# Locating the biaxial strain in the (001) plane at which Ge2N2O (Cmc2_1) attains a given minimum direct gap

The biaxial strain in the (001) plane at which the minimum direct gap of Ge2N2O (Cmc2_1) attains 2.52 eV, within 0.03 eV, was located by means of PBE calculations in CP2K. Runs are available at -1.6, -0.8, 0, +0.8 and +1.6 % and at no other settings.

We began at 0 %, which yielded 2.65 eV. The value is too high, and one point alone does not indicate the direction of the trend. A second run at -0.8 % gave 2.78 eV. From a linear estimate through the last two runs, the target should be reached at roughly +0.80 %. At +0.8 %, the closest accessible setting, the value was 2.51 eV. The result is within the tolerance, and no further runs were needed. In total the search took three runs.